### Locating the biaxial strain in the (0001) plane at which CdS (P3m1) reached the desired volume per atom

We sought the biaxial strain in the (0001) plane at which CdS (P3m1) had a volume per atom of 25.09 Å³, within 0.08 Å³, and answered the question with r2SCAN in VASP 6.6.1. Only the settings -3, -1.5, 0, +1.5 and +3 % were open to calculation.

The search began at +3 %, where the value came out at 26.27 Å³. The current result was too high. As stretching a crystal usually gives it more volume, the setting was moved to 0 %, where the value came out at 25.46 Å³. By a linear estimate through the last two points, the target lay at about -1.4 %. At -1.5 %, the nearest setting that could be used, the result was 25.05 Å³. This result met the target of 25.09 Å³ within the tolerance, which ended the search after three runs.

The complete record of runs, in the order in which they were made, is given in the following table.

| strain (%) | volume per atom (Å³) |
|---|---|
| 3 | 26.27 |
| 0 | 25.46 |
| -1.5 | 25.05 |